### The strain along [100] under uniaxial stress required for a target volume per atom in Si2GeO6 (C222)

A series of PET-OMat-S calculations with UPET was used to identify the strain along [100] under uniaxial stress at which the volume per atom of Si2GeO6 (C222) comes to 14.95 Å³, within 0.01 Å³. Calculations are available only at the following settings: 0, +0.8, +1.6 and +2.4 %.

The first run, at 0 %, gives 14.89 Å³. Because stretching a crystal usually gives it more volume, a value that is too low indicates on which side the target lies. The next run was therefore made at +1.6 % and yielded 14.96 Å³. This lies within the tolerance of the target value, and the search therefore stops here. Interpolation between the calculated points places the exact value of 14.95 Å³ near +1.371 %.